At what biaxial strain in the (0001) plane does the strain normal to the plane of MgZnO2 (R3m) come to 0.84 %, within 0.20 %? Calculations with PBEsol in VASP 6.6.1 provide the answer. Only a fixed set of settings could be run, namely -2.4, -1.2, +1.2 and +2.4 %.

The starting point was +1.2 %, where the value came out as -0.89 %. It is known that a crystal that is stretched in a plane usually gets thinner across it. Because the current value was too low, this pointed to -2.4 % as the next setting, and the run there gave 1.82 %. According to a linear estimate, the target lies at about -1.1 %. The run at -1.2 %, as close to this as the settings allow, gave 0.91 %. This falls within the tolerance, and the search was complete.